The task is to find the biaxial strain in the (0001) plane that brings the density of Y (hcp) to 4.51 g/cm³, within 0.01 g/cm³. Each run is an MEAM calculation in LAMMPS. Only the settings -2, -1, 0, +1 and +2 % are open to us.

First run: at 0 %, the result is 4.45 g/cm³. At this point the value is too low. A known fact helps here: stretching a crystal usually lowers its density. It points the search toward -1 %. The value for -1 % is 4.51 g/cm³. That result is close enough to the target of 4.51 g/cm³. The search stops here.